The task is to find which of 11 crystals of three elements has a c-axis phonon-limited resistivity at 300 K of 42.8 μΩ cm, within 1.0 μΩ cm. The c-axis phonon-limited resistivity at 300 K is calculated for one candidate at a time with r2SCAN in the unnamed code. Values of Drude plasma energy for each candidate, from earlier calculations, are listed below.

| candidate | Drude plasma energy (eV) |
|---|---|
| ZrTaGe2 (P4/mmm) | 4.425 |
| BaMgAl3 (I-4m2) | 3.847 |
| Ti2RuMo (P4/mmm) | 6.625 |
| TaNb2Mo3 (P4/mmm) | 7.809 |
| CoAuSn2 (P-3m1) | 5.921 |
| TaWSi4 (P4/mmm) | 3.938 |
| CoPdO2 (R-3m) | 3.775 |
| AlCo2Si2 (P-3m1) | 4.544 |
| AlCo2Ge2 (P-3m1) | 4.106 |
| TiNbC2 (R-3m) | 5.926 |
| TiTa3N2 (P3m1) | 5.229 |

In earlier results for crystals of three elements, Drude plasma energy and c-axis phonon-limited resistivity at 300 K mostly change in opposite directions. Candidates are chosen accordingly.

The first candidate is AlCo2Si2. Its c-axis phonon-limited resistivity at 300 K comes out as 11.0 μΩ cm.

Too low. Moving to a lower Drude plasma energy, the next run is ZrTaGe2 (Drude plasma energy 4.425 eV), with a result of 38.6 μΩ cm.

Since the value is below the target, AlCo2Ge2 is chosen next for its lower Drude plasma energy of 4.106 eV. It yields 18.7 μΩ cm.

Contrary to expectation, AlCo2Ge2 lies further from the target. Factors other than the Drude plasma energy evidently matter, and the search goes on. Since the value is below the target, TaWSi4 is chosen next for its lower Drude plasma energy of 3.938 eV. It yields 37.9 μΩ cm.

The result falls short of the target. The next candidate has a lower Drude plasma energy: BaMgAl3 (3.847 eV), which gives 43.2 μΩ cm.

This meets the target of 42.8 μΩ cm, so the search ends with this crystal after five runs.